We run Quantum ESPRESSO with PW91 at several values of the biaxial strain in its plane until the maximum zone-centre phonon frequency without LO shift of BN (single layer) lies within 6.0 cm⁻¹ of 1257.3 cm⁻¹. We restrict the calculations to the settings 0, +0.8, +1.6 and +2.4 %, since the setup admits no others.

The first run, at 0 %, gives 1346.7 cm⁻¹. The first run uses the outermost setting and returns a value that is too high, so every remaining candidate lies on one side of it. The next run uses +1.6 % and gives 1259.3 cm⁻¹. That meets the tolerance, so no further run is needed.